You want to know which of 9 crystals of space group Pm-3m that contain fluorine comes to a bulk modulus of 32 GPa, give or take 1 GPa. I work through them one at a time with PBEsol in VASP 6.6.1.

We already have the volume per atom for every candidate from earlier calculations. They are:

```
candidate  volume per atom (Å³)
Rb4Br3F                   37.07
K3SF                      24.96
RbK3F4                    19.66
K4ClF3                    22.57
SnPb3F8                   16.84
K4IF3                     28.12
K4BrF3                    24.50
K4H3F                     20.78
K3SeF                     26.12
```

Earlier results for crystals of space group Pm-3m that contain fluorine show that those with a larger volume per atom mostly have a lower bulk modulus, and I use that to guide the choice.

For K3SeF, the first candidate, the bulk modulus comes out at 25 GPa. Since the result lies below the target, I pick K4BrF3, whose volume per atom is smaller at 24.50 Å³. It gives 23 GPa. K4BrF3 breaks the rule of thumb and lands further from the target. The volume per atom is only part of it. Since the result lies below the target, I pick K4ClF3, whose volume per atom is smaller at 22.57 Å³. It gives 26 GPa. A linear estimate places the target at a volume per atom near 18.71 Å³. Among the remaining crystals, RbK3F4 with 19.66 Å³ is closest. It gives 32 GPa. That is within the tolerance, so this is the crystal the search was for.